Target: a minimum optical phonon frequency of 162.30 cm⁻¹ for Mg2ZnO3 (I4/mmm), within 0.40 cm⁻¹. The biaxial strain in the (001) plane is varied in PBEsol runs with VASP. Runs are possible only at -0.75, 0, +0.75 and +1.5 %.

A first run at 0 % yields 159.74 cm⁻¹. The result is too low. To find the direction, a second run is made at +1.5 %, which gives 153.57 cm⁻¹. From the last two runs, a straight line points to about -0.62 %. Running at the nearest setting, -0.75 %, gives 162.34 cm⁻¹. That is close enough to the target of 162.30 cm⁻¹, and the search stops after three runs.

All runs described above, in the order they were made:

<table>
<tr><th>strain (%)</th><th>min. optical phonon at Γ (cm⁻¹)</th></tr>
<tr><td>0</td><td>159.74</td></tr>
<tr><td>1.5</td><td>153.57</td></tr>
<tr><td>-0.75</td><td>162.34</td></tr>
</table>